Finding the biaxial strain in the (001) plane at which Cd4HgS5 (Imm2) reaches a given mean nearest-neighbour distance

The task is to find the biaxial strain in the (001) plane for which the mean nearest-neighbour distance of Cd4HgS5 (Imm2) equals 2.517 Å, allowing 0.001 Å. Runs are done with LDA in CP2K 2026.2. We are restricted to 0, +1, +2 and +3 %. Any other setting cannot be run.

Run 1, at 0 %, gives 2.512 Å.

+1 % next, because the value is too low and stretching a crystal usually moves its atoms apart. Result: 2.517 Å.

That meets the target of 2.517 Å within tolerance. No further runs needed.